Which biaxial strain in the (001) plane gives NaVO3 (C2/c) the wanted density

The aim is to find the biaxial strain in the (001) plane at which the density of NaVO3 (C2/c) comes to 2.73 g/cm³, within 0.01 g/cm³, using PBE calculations in SIESTA. Calculations can be carried out only at the following settings: -2, -1, 0, +1 and +2 %.

Starting at +2 %, the result is 2.69 g/cm³.

At this stage the value is too low. Given that stretching a crystal usually lowers its density, +1 % is the setting to try next, and it gives 2.73 g/cm³.

The search is complete, since this value is within the tolerance.